### Screening of crystals that contain silicon for a target density

Among 9 crystals that contain silicon, the one with a density of 3.233 g/cm³, within 0.200 g/cm³, is sought. The density is calculated for one candidate at a time with PBEsol in VASP. The mean atomic mass of each candidate is already known and is listed in the following table.

```
candidate	structure	mean atomic mass (u)
Mn2CdSiO6	P-3m1	35
HfNb2NiSi4	Pm	67
Mg2SiSnAs4	I-4	62
CoNi3SiGe	P3m1	56
SiC3	P3m1	16
Mn2CoNiSi2	P-3m1	47
LaIr3SiGe	P6/mmm	136
W3MoSi7Ge	I4mm	76
Si3Ge3Sn4	R3m	78
```

In earlier results for crystals that contain silicon, the mean atomic mass and the density mostly increase together. This relation, limited to crystals that contain silicon, served as a guide in the search. For CoNi3SiGe, the first candidate, the density is calculated to be 8.506 g/cm³. As the value exceeds the target, a candidate with a lower mean atomic mass is chosen, namely SiC3 (16 u), which yields 3.300 g/cm³. This is within the tolerance of the target, 3.233 g/cm³, and this crystal is therefore identified as the one sought. The search ended after two runs.